Using SevenNet-l3i5+D3(BJ) in SevenNet, we search for the share of Y replaced by La that gives Y3ScO6 (R3) a mean nearest-neighbour distance of 2.197 Å, within 0.006 Å. Calculations were possible only at 0, 33.3, 66.7 and 100 %.

Our first run is at 0 %, and it comes out at 2.169 Å.

Our first run used the outermost setting there is, and the value it gave is too low. That leaves just one side to explore, so we move on to 66.7 %, which yields 2.184 Å.

The last step went the right way but not far enough, so we go further, to 100 %. It gives 2.213 Å.

Between the neighbouring settings 66.7 % and 100 %, the result passes from one side of 2.197 Å to the other, yet neither value is within the tolerance. We therefore keep 66.7 %, which gives 2.184 Å. A straight line through the two results suggests that the target would be met at about 82 %.